We search 14 crystals that contain oxygen for a volume per atom of 14.18 Å³, within 0.30 Å³, calculating one candidate at a time with BLYP+D3(BJ) in the unnamed code. For each candidate, the mean atomic mass is known in advance, as the following table shows.

```
candidate,mean atomic mass (u)
NiO (rock salt),37.35
HfO2 (rutile),70.16
SnO (P4/nmm),67.35
HfPbO3 (cubic perovskite),86.74
HfO2 (fluorite),70.16
CoO (rock salt),37.47
TiO2 (Pbcn),26.62
Sr3SnO (Pm-3m),79.51
MgO (P6_3/mmc),20.15
ZrO2 (P4_2/nmc),41.07
MgZn2O3 (P-3m1),33.84
CaO (rock salt),28.04
TiO2 (C2/m),26.62
SnO2 (I4_1/amd),50.24
```

Earlier results for crystals that contain oxygen show that those with a higher mean atomic mass mostly have a larger volume per atom, and we use this to guide the choice of the next candidate.

The search starts with MgZn2O3, for which the result is 9.69 Å³. As this falls short, the next choice is SnO2, whose mean atomic mass of 50.24 u is higher, and its result is 14.07 Å³. This crystal satisfies the target of 14.18 Å³, which ends the search.